Screening crystals of space group R3 for a target band gap

The task is to pick out, among 14 crystals of space group R3, one with a band gap of 3.60 eV, within 0.10 eV. Each candidate is calculated in turn with MS2 in GPAW. The crystal structures used here had previously been brought to equilibrium with r2SCAN. The mean atomic mass of all candidates is already available and is shown below.

```
candidate   mean atomic mass (u)
Sc2GaInSe6                 74.83
LuAlGa2O6                  43.74
Sc2GaInS6                  46.68
Ge7C5                      47.37
ScGa3O6                    35.01
Lu3GaO6                    69.06
Ag3SBr                     87.11
ScGaIn2O6                  44.03
Ge7Sn5                     91.83
LuAlGa2Se6                 81.52
ZnCuSn2O6                  46.23
Sc2GaInO6                  37.04
LuAlGa2S6                  53.38
GaIn3O6                    51.02
```

In earlier calculations on crystals of space group R3, a higher mean atomic mass has mostly been accompanied by a smaller band gap, which gives the search a sensible direction.

First in line is LuAlGa2Se6, with a calculated band gap of 0.71 eV. Being too low, the result points towards a lower mean atomic mass, so LuAlGa2O6 is tried next. Its mean atomic mass is 43.74 u, and it yields 3.42 eV. Since the value is below the target, the search moves to a crystal with a lower mean atomic mass, namely Sc2GaInO6 (37.04 u), which gives 3.51 eV. This is within the tolerance of the target value, so this crystal is the answer.